**Target mean nearest-neighbour distance: a search over crystals of space group I-42m that contain selenium**

Calculations with PET-OMAD-S in UPET are run on 15 crystals of space group I-42m that contain selenium, one after the other, until one has a mean nearest-neighbour distance of 2.6080 Å within 0.0100 Å.

The candidates and their known mean atomic mass are listed here.

\begin{tabular}{lr}
\hline
candidate & mean atomic mass (u) \\
\hline
HfSn3Se8 & 97.20 \\
ZnAl2Se4 & 62.18 \\
Zn4TeSeS2 & 66.53 \\
CdCu2GeSe4 & 78.50 \\
ZnTl2GeSe4 & 107.83 \\
AlCd2AgSe4 & 84.44 \\
ZnAu2SnSe4 & 111.74 \\
LiZn2InSe4 & 71.05 \\
Zn2InAgSe4 & 83.67 \\
GaInTl2Se4 & 113.65 \\
Li2HgSiSe4 & 69.80 \\
InCd2AgSe4 & 95.42 \\
Cu2ZnSnSe4 & 78.38 \\
BeAg2SnSe4 & 82.42 \\
CdAg2SnSe4 & 95.34 \\
\hline
\end{tabular}

In earlier results for crystals of space group I-42m that contain selenium, mean atomic mass and mean nearest-neighbour distance mostly rise together. We pick candidates with this in mind.

We start with Cu2ZnSnSe4, which gives 2.4164 Å.

To bring the value up, a crystal with a higher mean atomic mass is chosen. This is ZnTl2GeSe4 (107.83 u), which gives 2.6059 Å.

That is within the tolerance, so this crystal is the one sought. The search took two runs.